# Finding the strain along [11-20] under uniaxial stress that gives MoS2 (P6_3/mmc) a set uniaxial stress

The question is which strain along [11-20] under uniaxial stress brings the uniaxial stress of MoS2 (P6_3/mmc) to 1.11 GPa, within 0.20 GPa. Each run uses SevenNet-0+D3(BJ) in SevenNet 0.13.0. Available settings for runs: -1.5, -0.75, +0.75 and +1.5 %, and none in between.

A first calculation at -0.75 % yields -1.22 GPa. The value so far is too low. Since more stretching needs more tensile stress, the next run uses +1.5 %, which gives 2.26 GPa. A linear estimate from the last two runs puts the target near +0.76 %. The closest setting, +0.75 %, yields 1.16 GPa. The result lies within tolerance, and the search is complete after three runs.

Every run described, listed in order:

```
strain (%)  uniaxial stress (GPa)
-0.75                       -1.22
1.5                          2.26
0.75                         1.16
```